Question: at which biaxial strain in the (100) plane does the volume per atom of TiCrCuS4 (Imma) reach 17.894 Å³, within 0.020 Å³? The answer is obtained from MACE-MPA-0 calculations in MACE 0.3.16. Calculations are available only at -0.5, 0, +0.5 and +1 %.

An initial calculation at +1 % gives 17.989 Å³. The result is too high. The next setting, 0 %, was taken on the side indicated by the fact that stretching a crystal usually gives it more volume. It gave 17.777 Å³. A straight line through the last two results puts the target near +0.55 %. At +0.5 %, the nearest setting available, the value is 17.882 Å³. This satisfies the tolerance for the target value 17.894 Å³, and the search ends after three runs.

Complete list of runs, in order of execution:

\begin{tabular}{lr}
\hline
strain (\%) & volume per atom (Å³) \\
\hline
1 & 17.989 \\
0 & 17.777 \\
0.5 & 17.882 \\
\hline
\end{tabular}